There are 16 crystals that contain arsenic to choose from, and the aim is a Debye temperature of 308.9 K, within 10.0 K. Each candidate's Debye temperature is computed separately at the SevenNet-0 level in SevenNet. The following table lists the known mean atomic mass of all candidates.

| candidate | structure | mean atomic mass (u) |
|---|---|---|
| In2AsP | R3m | 83.88 |
| AlB4As4N | R3m | 38.39 |
| GaIn4Sb4As | Imm2 | 109.10 |
| Al4AsP3 | R-3m | 34.47 |
| GaIn2As2P | I-4m2 | 80.03 |
| Sn4As3P | Pm-3m | 91.32 |
| Al3CuAs2Se2 | P-4m2 | 56.53 |
| ZrHfAsC | P4/mmm | 89.16 |
| GaInAsN | P3m1 | 68.37 |
| Li3As | Fm-3m | 23.94 |
| Ga3InSbAs3 | Amm2 | 83.81 |
| Ta2V2Si4As3P | I4mm | 69.32 |
| GaIn3As2P2 | Fmm2 | 78.25 |
| In2AsP | Pmn2_1 | 83.88 |
| Ca2Eu2As2O | I4/mmm | 78.56 |
| Sr2CuAsO6 | Fm-3m | 40.97 |

Among crystals that contain arsenic, a higher mean atomic mass has generally gone together with a lower Debye temperature in earlier results. The search makes use of this. Starting with GaIn2As2P, one obtains a Debye temperature of 240.8 K. The value lies below the target, and GaInAsN, whose mean atomic mass of 68.37 u is lower, is tried next. The result is 250.4 K. Being too low, the result points towards a lower mean atomic mass. The choice falls on Al3CuAs2Se2 (56.53 u), which gives 303.1 K. As the value lies within the tolerance of the target, this crystal is the one sought, found after three runs.